The target is a bulk modulus of 135 GPa for BN (P-6m2), within 2 GPa. I varied the share of B replaced by Ga and calculated each setting with rev-vdW-DF2 in VASP. At the moment the only settings I can compute are 0, 16.7, 83.3 and 100 %.

At 0 %, the first result is 140 GPa.

My first run sat at the very end of the available settings. Its value came out too high. So the search can only move in one direction. I ran 83.3 % next. The result is 95 GPa.

A linear estimate through the last two runs points to about 9 %. 16.7 % is the nearest setting available, and it gives 129 GPa.

I ran out of settings to try. The target of 135 GPa is bracketed by 0 % and 16.7 %, which sit next to each other. Neither result is close enough. The best available is 0 %, at 140 GPa. Drawing a straight line between the two results, the target would fall at about 8 %.